The mean nearest-neighbour distance of W2Se3S (P3m1) as a function of strain along [1-100] under uniaxial stress: locating the target

We want the strain along [1-100] under uniaxial stress at which the mean nearest-neighbour distance of W2Se3S (P3m1) comes to 2.490 Å, give or take 0.001 Å, and we are finding it with PET-OMat-S+D3(BJ) in UPET 0.3.1. Only -1.5, -1, -0.5 and 0 % are open to us as settings for the runs.

At 0 %, the starting point, the result is 2.494 Å.

Our current value is too high, and stretching a crystal usually moves its atoms apart. That tells us which side to search, so the next setting was -1 %, giving 2.487 Å.

A linear estimate from the last two runs points to about -0.57 %. The nearest available setting is -0.5 %, and it gives 2.490 Å.

We are now within the tolerance of the target, so no further runs are needed. In total the search took three runs.